The question here is which strain along [100] under uniaxial stress gives Mg2SiGeN4 (Pc) a transverse strain of -0.33 %, within 0.03 %. It is answered by a series of PBEsol calculations in VASP. Calculations are available only at the settings -1.6, -0.8, +0.8 and +1.6 %.

The search begins at -0.8 %, where the result is 0.18 %. It is established that a crystal that is stretched in one direction usually shrinks across it. Since the value so far is too high, the search moved to +1.6 %, where the calculation gave -0.33 %. This is close enough to the target of -0.33 %, and the search stops.